Looking through crystals of space group Imma for the required formation energy

The task is to find, among 8 crystals of space group Imma, a crystal whose formation energy is −0.79 eV/atom to within 0.07 eV/atom. Each candidate is calculated separately using SIESTA 5.4.2 with PBE. The table below gives the volume per atom of each candidate, as known from earlier calculations.

\begin{tabular}{lr}
\hline
candidate & volume per atom (Å³) \\
\hline
Hf4SiC & 19.2 \\
ZrTiMn & 16.5 \\
SrNbO3 & 13.3 \\
TiVRe & 15.6 \\
ZrVRe & 17.1 \\
MgGa2O4 & 10.7 \\
HfVRe & 16.8 \\
PdGeO2 & 13.9 \\
\hline
\end{tabular}

To choose the next candidate, I relied on earlier results for crystals of space group Imma: in these, a larger volume per atom mostly comes with a higher formation energy. The first candidate is ZrTiMn, with a formation energy of −0.13 eV/atom. Above target, so the next candidate is TiVRe, with a smaller volume per atom of 15.6 Å³. It gives −0.29 eV/atom. From a linear estimate over the last two runs, the volume per atom should be about 12.8 Å³. The closest remaining candidate is SrNbO3 at 13.3 Å³, which gives −3.03 eV/atom. The value is too low. So the next pick is PdGeO2, whose volume per atom is larger, at 13.9 Å³. It gives −0.77 eV/atom. I therefore ended the search here, since this is the crystal I set out to find.